To identify a crystal with a density of 6.420 g/cm³ (tolerance 0.200 g/cm³) among 9 crystals of space group I-4m2, PBEsol calculations were run in the unnamed code for one candidate at a time.

Known values of the mean atomic mass for all candidates were as follows.

<table>
<tr><th>candidate</th><th>mean atomic mass (u)</th></tr>
<tr><td>GaIn2As3</td><td>87.35</td></tr>
<tr><td>GaAs</td><td>72.32</td></tr>
<tr><td>InAs</td><td>94.87</td></tr>
<tr><td>HgTe</td><td>164.09</td></tr>
<tr><td>RbLiZnS2</td><td>44.38</td></tr>
<tr><td>WS2</td><td>82.65</td></tr>
<tr><td>GaSb</td><td>95.74</td></tr>
<tr><td>GaP</td><td>50.35</td></tr>
<tr><td>SiGe5</td><td>65.21</td></tr>
</table>

The choice was guided by earlier results for crystals of space group I-4m2, in which a higher mean atomic mass mostly went with a higher density. The initial candidate, SiGe5, gave a density of 4.856 g/cm³. The next candidate, InAs, was chosen for its higher mean atomic mass of 94.87 u, because the previous value was too low. It gave 5.697 g/cm³. Since the value fell short of the target, the next candidate had a higher mean atomic mass. This was GaSb (95.74 u), which gave 6.955 g/cm³. No further candidate was calculated. Taken together, the results and the search rule indicated mean atomic mass between 94.87 u and 95.74 u for the wanted crystal, yet no untried candidate had a value there. Of all the results, that of GaSb came closest, with 6.955 g/cm³.